For ZrO2 (fluorite), we vary the pressure and calculate the minimum direct gap with LDA in FLEUR until it meets 3.85 eV, within 0.01 eV. A relaxation with PBEsol precedes these calculations and supplies the crystal structures. For this question, the workflow performs runs at 0, 3, 6, 9 and 12 GPa and at no intermediate setting.

Starting at 0 GPa, the calculation gives 3.70 eV.

The first run uses a setting at the end of the available range and gives a value that is too low. Only settings on one side remain, so the next run uses 6 GPa, which gives 3.78 eV.

A straight line through the last two runs reaches the target at about 11.3 GPa. The nearest available setting is 12 GPa, which gives 3.85 eV.

The result matches the target of 3.85 eV within the tolerance, and the search stops after three runs.